The aim is to find the strain along [001] under uniaxial stress that brings the volume per atom of NbCo4W (F-43m) to 11.84 Å³, to within 0.01 Å³. Each run is a calculation with PBEsol in VASP. Calculations are available only at -3, -1.5, 0, +1.5 and +3 %.

The first run, at 0 %, gives 11.91 Å³. So far the value is too high. It is known that stretching a crystal usually gives it more volume, and this points to -1.5 % as the next setting. The calculation there gives 11.84 Å³. The target is reached within the tolerance, and the search finishes here.